The search concerns In2AsP (P-4m2) and asks which biaxial strain in the (001) plane brings its mean nearest-neighbour distance to 2.5932 Å, within 0.0006 Å. The answer is obtained from GFN1-xTB calculations in tblite. Calculations are available only at -0.5, 0, +0.5 and +1 %.

A first calculation at 0 % yields 2.5945 Å.

So far the result is too high. It is known that stretching a crystal usually moves its atoms apart. The search therefore moves to -0.5 %, and the result there is 2.5915 Å.

The search ends without a setting that satisfies the tolerance. Settings -0.5 % and 0 % are neighbours, and the target of 2.5932 Å lies between their results. Of these, 0 % comes closest, at 2.5945 Å. Interpolating linearly, the target would be reached near -0.22 %.